**Matching a target bulk modulus within crystals of space group P3**

Target: a bulk modulus of 79.27 GPa, within 9.00 GPa, among 10 crystals of space group P3. Candidates are computed in turn with SevenNet-l3i5 in SevenNet. The formation energy of every candidate is known from earlier calculations and listed below.

```
candidate    formation energy (eV/atom)
Zn6Te4SeS                         -0.54
Mg4Ta2O9                          -2.57
K3S2O                             -1.03
SrAlGaGe2O8                       -2.23
AlGaI6O18                         -0.74
Ta3V3C2N                          -0.62
Ta3Mo3C2N                         -0.44
Ta3W3C2N                          -0.34
Ta2NbC3                           -0.11
Hf3Ta3C2N                         -0.76
```

Among crystals of space group P3, those whose formation energy is higher have mostly shown a higher bulk modulus in earlier results. The search uses this as a guide.

1. The search starts with Ta3V3C2N, which gives 256.05 GPa.
2. To come down, the next choice is SrAlGaGe2O8, whose formation energy of -2.23 eV/atom is lower. It gives 79.62 GPa.

The result meets the target of 79.27 GPa, which ends the search with this crystal.